This search goes through 12 crystals that contain gallium to find a cohesive energy of 3.7 eV/atom within 0.1 eV/atom. The calculations use RPA@HF in VASP, one candidate at a time. Structure relaxation had been done separately with r2SCAN. The table gives the known mean atomic mass for every candidate.

| candidate | mean atomic mass (u) |
|---|---|
| GaN (wurtzite) | 41.87 |
| GaAlN2 (Pmc2_1) | 31.18 |
| Ga2Se3 (Imm2) | 75.27 |
| GaP (wurtzite) | 50.35 |
| GaAgO2 (P3m1) | 52.40 |
| GaAlN2 (P3m1) | 31.18 |
| GaAs (zinc blende) | 72.32 |
| GaAs (wurtzite) | 72.32 |
| GaN (zinc blende) | 41.87 |
| LiGaO2 (R3m) | 27.17 |
| GaP (zinc blende) | 50.35 |
| GaAgO2 (R-3m) | 52.40 |

Earlier results are available for crystals that contain gallium. They show that the cohesive energy mostly falls as the mean atomic mass rises, so a higher mean atomic mass points to a lower cohesive energy. This guides the selection.

The search starts with Ga2Se3, which gives 3.1 eV/atom.

Too low a result calls for a lower mean atomic mass. The candidate GaAgO2 (P3m1), at 52.40 u, gives 3.7 eV/atom.

The result agrees with the target of 3.7 eV/atom within the tolerance. This crystal is the one looked for.